The question here is simple: which share of Mg replaced by Al gives MgSi2 (R-3m) a volume per atom of 18.21 Å³, to within 0.09 Å³? We answer it step by step with WC calculations in GPAW. Each calculation has to use one of the settings listed here: 0, 25, 50, 75 and 100 %.

We begin at 100 %, which gives 17.37 Å³. As the first run was made at an end of the range and fell short, there is just one direction left to explore. Trying 75 % gives 17.79 Å³. A linear estimate from the last two runs points to about 50 %. The nearest setting we can use is 50 %, and it gives 18.24 Å³. The result is close enough to the target value of 18.21 Å³, so no further runs are needed.